Our task is to find, among 11 films with (10-10) faces, a crystal whose electron affinity equals 1.235 eV within 0.100 eV. Calculations with PBEsol in ABINIT are carried out for one candidate at a time.

Earlier work has established the band gap of all candidates. The values are as follows.

```
candidate           crystal structure                     film  band gap (eV)
Li3P(10-10)                  P6_3/mmc                    3.6 Å          0.884
Sr2MgH6(10-10)                      –    9 Å, H at the surface          1.542
TiSiC2(10-10)                  P6_3mc                    8.4 Å          0.634
GaP(10-10)                   wurtzite                   13.3 Å          1.244
Al5GaSeC3S2(10-10)                  –  10 Å, Ga at the surface          1.435
ScAl5SeC3S2(10-10)                  –  10 Å, Sc at the surface          1.490
Si(10-10)                    P6_3/mmc          6.6 Å, H-capped          0.963
Li3N(10-10)                    P6/mmm                    9.4 Å          0.919
Al5InSeC3S2(10-10)                  –  10 Å, In at the surface          0.905
LiBr(10-10)                  wurtzite                    7.2 Å          5.013
LiAuF6(10-10)                     R-3                    4.3 Å          0.354
```

Earlier results for films with (10-10) faces show that those with a larger band gap mostly have a smaller electron affinity. This guides the choice of the next candidate.

1. The first candidate is Li3P(10-10). Its electron affinity comes out as 2.208 eV.
2. This is too high, so a crystal with a larger band gap is taken next: Sr2MgH6(10-10), with a band gap of 1.542 eV. It gives 1.252 eV.

The value is within the tolerance of the target, and this crystal is the one sought.